# Lattice parameter c of Na2LiSc3S6 (P2/m) as a function of pressure

For Na2LiSc3S6 (P2/m), the pressure is sought at which the lattice parameter c equals 8.636 Å, with a tolerance of 0.030 Å. The values are obtained from calculations with PET-MAD-S 1.6 in UPET. The set of permitted settings comprises 0, 5, 10 and 20 GPa and nothing beyond these.

The starting point is 0 GPa, which gives 9.158 Å. The result so far is too high. The relation that pressure usually shortens the lattice parameters determines the side on which the search continues, and the calculation at 10 GPa yields 8.840 Å.

According to a linear estimate from the last two runs, the target lies at about 16.4 GPa. The calculation is carried out at 20 GPa, the nearest available setting, and produces 8.618 Å. The value falls within the accepted tolerance, which brings the search to an end after three runs.